To find a density of states near the Fermi level of 1.12 states/eV per atom, within 0.03 states/eV per atom, among 15 crystals that contain cobalt, I ran AM05 calculations in SIESTA for one candidate after another. Before these calculations, the structures were relaxed with a different method, PBE. Each candidate's mean atomic mass, which was available beforehand, is given below.

| candidate | mean atomic mass (u) |
|---|---|
| Fe2Co3Ag3 (P4mm) | 76.51 |
| CoAsO3 (P4mm) | 36.37 |
| MnCo2Ge (Heusler) | 61.36 |
| FeCoNi2 (I-4m2) | 58.04 |
| Co3W (P6_3/mmc) | 90.16 |
| MnGaCo2 (Heusler) | 60.63 |
| Al2CoCu (R3m) | 44.11 |
| CoPd3 (Cu3Au type) | 94.55 |
| CoNiCuMo (I-4m2) | 69.28 |
| FeCoPd (I4mm) | 73.73 |
| Co3Pd3Si2Ge (P-6) | 69.43 |
| Co2SeC (Pmn2_1) | 52.21 |
| FeCoPd2 (I-4m2) | 81.90 |
| CoNiSiGe (Pmn2_1) | 54.59 |
| Ti3CoPd2Ge3 (Amm2) | 70.36 |

Among crystals that contain cobalt, a higher mean atomic mass has generally gone together with a higher density of states near the Fermi level in earlier results. The selection here is guided accordingly. Starting with Al2CoCu, the result is 0.80 states/eV per atom. The value is too low. Moving to a higher mean atomic mass, the next candidate was MnCo2Ge, with 61.36 u, and it gave 0.34 states/eV per atom. The result for MnCo2Ge moved away from the target, against the rule of thumb, so the mean atomic mass is evidently not all that counts. Since the result is below the target, I chose a crystal with a higher mean atomic mass, namely CoPd3 (94.55 u), which gave 1.70 states/eV per atom. A linear estimate from the last two points places the target near a mean atomic mass of 80.40 u. The closest remaining candidate is FeCoPd2, at 81.90 u, which yielded 1.11 states/eV per atom. This is the crystal in question, and the search ends after four runs.